# Finding the biaxial strain in the (100) plane that gives ZrHf2Ti2N5 (Imm2) a chosen density

The aim is to find the biaxial strain in the (100) plane at which the density of ZrHf2Ti2N5 (Imm2) reaches 9.208 g/cm³, within 0.020 g/cm³. Calculations with MACE-MPA-0 in MACE 0.3.16 answer this. Only the settings -1.6, -0.8, 0, +0.8 and +1.6 % are accessible in the calculations.

At +0.8 %, the result is 9.122 g/cm³. The value obtained so far was too low. It is known that stretching a crystal usually lowers its density. The next run therefore used 0 %, on the side this points to. It gave 9.210 g/cm³. The target was 9.208 g/cm³, and this result lies within the tolerance. The search therefore ends.